# Workflow record: maximum zone-centre phonon frequency without LO shift of CoSi (CsCl type) controlled by biaxial strain in the (111) plane

The aim was to find the biaxial strain in the (111) plane at which the maximum zone-centre phonon frequency without LO shift of CoSi (CsCl type) reached 308.05 cm⁻¹, within 3.00 cm⁻¹. Calculations with PET-OMat-S in UPET were used to answer this. Calculations could be carried out only at 0, +1.2, +2.4 and +3.6 %.

At 0 %, the first run gave 265.14 cm⁻¹. The first run sat at one end of the range of settings and fell short of the target. With settings left on one side only, +1.2 % was chosen next. It gave 288.14 cm⁻¹. The last two runs, joined by a straight line, pointed to about +2.2 %. At +2.4 %, the closest available setting, the result was 307.96 cm⁻¹. This was within the tolerance of the target, and the search ended after three runs.